At which pressure does the minimum direct gap of AgBr (rock salt) reach 2.66 eV, within 0.01 eV? Calculations with PBE in Elk should answer this. The structures come from an earlier relaxation with r2SCAN. Only a fixed set of settings can be run here: 0, 1, 2 and 4 GPa.

The search begins at 0 GPa, with a result of 2.52 eV. We started at the end of the range, and the result came out too low. That leaves settings on one side only. Next is 1 GPa, which gives 2.59 eV. A linear estimate from the last two points puts the target near 2.0 GPa. We run the closest available setting, 2 GPa, and get 2.66 eV. That matches 2.66 eV within the tolerance, so no more runs are needed.